We have 14 crystals that contain carbon. We want one with a volume per atom of 17.9 Å³, give or take 0.4 Å³. Each candidate is calculated in turn, using PET-OMat-S in UPET.

Each candidate's mean atomic mass is known in advance. The table gives it:

<table>
<tr><th>candidate</th><th>structure</th><th>mean atomic mass (u)</th></tr>
<tr><td>HfNb3CN3</td><td>Amm2</td><td>63.9</td></tr>
<tr><td>WSiC2</td><td>R3m</td><td>59.0</td></tr>
<tr><td>MnCrC2</td><td>Amm2</td><td>32.7</td></tr>
<tr><td>TiMoSiC3</td><td>P3m1</td><td>34.7</td></tr>
<tr><td>Hf4Ti3C3N4</td><td>I4mm</td><td>67.8</td></tr>
<tr><td>ZrMnC</td><td>I-4m2</td><td>52.7</td></tr>
<tr><td>GeC</td><td>rock salt</td><td>42.3</td></tr>
<tr><td>SiC4</td><td>R3m</td><td>15.2</td></tr>
<tr><td>GeSiC2</td><td>R3m</td><td>31.2</td></tr>
<tr><td>NbCrC2</td><td>P-6m2</td><td>42.2</td></tr>
<tr><td>CoIr3C</td><td>P4/mmm</td><td>129.5</td></tr>
<tr><td>In2TeC</td><td>R3m</td><td>92.3</td></tr>
<tr><td>NbSi7C8</td><td>P3m1</td><td>24.1</td></tr>
<tr><td>TiTa3Nb2C3</td><td>Cm</td><td>90.3</td></tr>
</table>

Among crystals that contain carbon, a higher mean atomic mass mostly goes with a larger volume per atom. This guides our choice. First up: GeC. We get a volume per atom of 10.5 Å³. With the result below the target, the search moved to In2TeC, whose mean atomic mass is higher at 92.3 u, and obtained 25.6 Å³. A linear estimate from the last two results points to a mean atomic mass near 66.8 u. The closest remaining candidate is Hf4Ti3C3N4, with 67.8 u. Its result is 11.3 Å³. A linear estimate gives a mean atomic mass of about 79.1 u. We choose TiTa3Nb2C3, whose mean atomic mass of 90.3 u is the closest remaining. The calculation gives 13.9 Å³. After four runs, the search stops here. The results so far and the search rule point to a mean atomic mass between 90.3 u and 92.3 u. None of the untried candidates has a value in that range. The closest result was that of TiTa3Nb2C3, at 13.9 Å³.